The aim here is to find the biaxial strain in the (0001) plane that gives WN (P6_3mc) a mean nearest-neighbour distance of 2.157 Å within 0.001 Å. All calculations were done with PBEsol in VASP. Only -0.8, 0, +0.8 and +1.6 % can be used as settings.

At 0 %, the first calculation yields 2.155 Å.

The value so far is too low. Since stretching a crystal usually moves its atoms apart, I moved to +0.8 %, which gave 2.161 Å. The search ends without a setting inside the tolerance. Settings 0 % and +0.8 % are neighbours and bracket the target of 2.157 Å, yet both miss it. I report 0 % as the closest, giving 2.155 Å, and a linear interpolation between 0 % and +0.8 % places the target at roughly +0.27 %.